**Candidates among crystals of space group P-4m2 that contain selenium for a wanted minimum optical phonon frequency**

The question was which of these 16 crystals of space group P-4m2 that contain selenium has a minimum optical phonon frequency of 79.78 cm⁻¹, give or take 2.00 cm⁻¹. I ran the candidates one by one with PET-MAD-S 1.6 in UPET.

Here are the candidates with their known mean atomic masses:

\begin{tabular}{lr}
\hline
candidate & mean atomic mass (u) \\
\hline
Ca2CdSe2F2 & 56 \\
InCuSe2 & 84 \\
Hg4Te3Se & 158 \\
Sr2CdSe2F2 & 69 \\
ZnCdSe2 & 84 \\
ZnPbSe2 & 108 \\
ZnSnSe2 & 86 \\
Cd2SeS & 84 \\
MgZnSe2 & 62 \\
CdPbSe2 & 119 \\
Ba2CdSe2F2 & 83 \\
Zn2SeS & 60 \\
MgCu2Se2 & 62 \\
ZrSnSe4 & 88 \\
Cd2TeSe & 108 \\
Mg2SeS & 40 \\
\hline
\end{tabular}

I chose by mean atomic mass. In earlier results for crystals of space group P-4m2 that contain selenium, crystals with a higher mean atomic mass mostly have a lower minimum optical phonon frequency.

InCuSe2 came first, with a result of 53.57 cm⁻¹. That is too low, so I picked a crystal with a lower mean atomic mass: Zn2SeS, at 60 u. It gave 84.36 cm⁻¹. Too high. Next was Sr2CdSe2F2, with a higher mean atomic mass of 69 u. The result was 60.78 cm⁻¹. The result was below the target. So I went to a lower mean atomic mass and chose MgZnSe2 (62 u). That gave 78.67 cm⁻¹. This one fits, so I stopped here.